At which biaxial strain in the (001) plane does the density of WMoO6 (P4mm) reach 5.45 g/cm³, within 0.01 g/cm³? Calculations with r2SCAN in GPAW answer this. Only the values -1, 0, +1 and +2 % can be sampled in the calculations.

We start at 0 %. The result is 5.56 g/cm³.

The value is too high at this point. We moved to +2 %, since stretching a crystal usually lowers its density. The new value is 5.45 g/cm³.

The result is within the tolerance, so the search stops. In total we made two runs.